# Using the biaxial strain in the (001) plane to reach a given density for TiPtSiGe (Pmc2_1)

The task is to find the biaxial strain in the (001) plane at which TiPtSiGe (Pmc2_1) has a density of 8.53 g/cm³, within 0.02 g/cm³. The calculations are carried out with PBE in GPAW. The set of available settings is limited to 0, +1.5, +3 and +4.5 %.

The first calculation is made at +1.5 % and gives 8.64 g/cm³.

The current value is too high, and stretching a crystal usually lowers its density. This points towards +3 %, where the result is 8.53 g/cm³. This result is close enough to the target, so no further runs are needed.